Finding the share of Ti replaced by Zr at which TiSe2 (CdI2 type) reaches a target density

In this protocol the share of Ti replaced by Zr is varied until the density of TiSe2 (CdI2 type), calculated with rev-vdW-DF2 in Quantum ESPRESSO 7.5, matches 5.29 g/cm³ within 0.01 g/cm³. The setup permits computations at 0, 25, 50, 75 and 100 %, and no further settings are included in the series.

A first calculation at 25 % gives a value of 5.35 g/cm³. The first value is above the target, and to learn which direction to take, we perform a second run at 50 %, where the result is 5.40 g/cm³. The previous step led in the wrong direction. We therefore continue at 0 %, on the opposite side, where the result is 5.29 g/cm³. With this value inside the tolerance, the search is complete after three runs.